Finding a target effective electron mass among crystals of space group Pmm2

An effective electron mass of 0.549 mₑ, within 0.020 mₑ, is looked for among 14 crystals of space group Pmm2. Candidates are calculated singly with LDA in GPAW 26.7.0. Values of minimum direct gap, known for each candidate from previous calculations, are summarised in the following table.

| candidate | minimum direct gap (eV) |
|---|---|
| Mg2TiSnO6 | 2.4 |
| AlB3As2N2 | 1.0 |
| Zn4TeSe2S | 1.0 |
| Zr3GeO8 | 2.1 |
| Al3InSbP3 | 0.9 |
| Ta2O5 | 2.6 |
| Al4AsP3 | 1.3 |
| BaSrZr2O6 | 3.5 |
| B4SbAsP2 | 0.8 |
| Mg2Cd2SeS3 | 1.6 |
| Al4SbAsP2 | 0.6 |
| Be2Cd2SeS3 | 1.4 |
| Ba2TiSnO6 | 2.6 |
| Zn2Cd2SeS3 | 1.0 |

The candidates were chosen with the help of a trend seen in earlier results for crystals of space group Pmm2: where the minimum direct gap is larger, the effective electron mass is mostly larger as well.

A first calculation for Zn2Cd2SeS3 yields 0.114 mₑ.

The result is below the target. Mg2TiSnO6, whose minimum direct gap is larger (2.4 eV), is calculated next, and 0.452 mₑ is obtained.

Too low a value is found, so the search moves to a larger minimum direct gap. For Ta2O5, with 2.6 eV, 0.566 mₑ is obtained.

This crystal matches the target of 0.549 mₑ within the tolerance and is taken as the result of the search.